Searching crystals that contain manganese for a chosen maximum atomic spin moment

Among 9 crystals that contain manganese, one with a maximum atomic spin moment of 4.385 μB, within 0.100 μB, is wanted. The calculations are done with PBE in VASP 6.6.1, candidate by candidate. We start from the density of states near the Fermi level of each candidate, which earlier calculations have already provided:

| candidate | structure | DOS within 0.2 eV of the Fermi level (states/eV per atom) |
|---|---|---|
| MnFeNi2 | C2/m | 1.507 |
| MnZn2CdO4 | Pm | 0.116 |
| Mn2AlInCo4 | R-3m | 0.679 |
| MnCoNiPt | Pmmm | 1.220 |
| MnHgS2 | P3m1 | 0.035 |
| MnBC | P-6m2 | 0.310 |
| Sr2MnCoO6 | Fm-3m | 0.753 |
| Mn2Ni | I4/mmm | 1.413 |
| Mn3Ga | P6_3/mmc | 1.634 |

We can narrow the search with a trend seen in earlier results for crystals that contain manganese: those with a higher density of states near the Fermi level mostly have a smaller maximum atomic spin moment.

The first candidate is MnCoNiPt, with a maximum atomic spin moment of 3.236 μB. That is too low. Moving to a lower density of states near the Fermi level, we take Mn2AlInCo4, whose density of states near the Fermi level is 0.679 states/eV per atom. Its result is 2.803 μB. Here the rule of thumb fails: the result for Mn2AlInCo4 lies further from the target. Other things besides the density of states near the Fermi level matter, and we go on. Since the result is below the target, we look for a lower density of states near the Fermi level. MnHgS2, at 0.035 states/eV per atom, gives 4.351 μB. This result meets the tolerance, so this crystal is the one we wanted.